Which of 9 crystals that contain oxygen has a bulk modulus of 179.46 GPa, within 5.00 GPa? I calculate the bulk modulus with LDA in SIESTA 5.4.2, one candidate at a time. I list below the known volume per atom of the candidates, as obtained in earlier calculations.

| candidate | structure | volume per atom (Å³) |
|---|---|---|
| LiTaNbAgO6 | R3 | 11.101 |
| NbPbO3 | cubic perovskite | 12.972 |
| Mg3CuO4 | Pm-3m | 9.039 |
| BaSrW2O8 | I-4 | 14.864 |
| MgGa4CdO8 | F-43m | 10.825 |
| LiInO | P4/mmm | 12.810 |
| Sr2VAlO6 | Fm-3m | 10.601 |
| Bi2SeO2 | I4/mmm | 18.164 |
| RuO2 | rutile | 10.111 |

For crystals that contain oxygen, earlier results link a larger volume per atom to a lower value of bulk modulus in most cases. I pick candidates with this in mind.

1. I start with Sr2VAlO6, which gives 198.10 GPa.
2. That is too high, so I take a crystal with a larger volume per atom next: LiTaNbAgO6, whose volume per atom is 11.101 Å³. It gives 152.23 GPa.
3. Below the target. A crystal with a smaller volume per atom comes next, MgGa4CdO8 with 10.825 Å³, giving 183.31 GPa.

This crystal meets the target, and I end the search.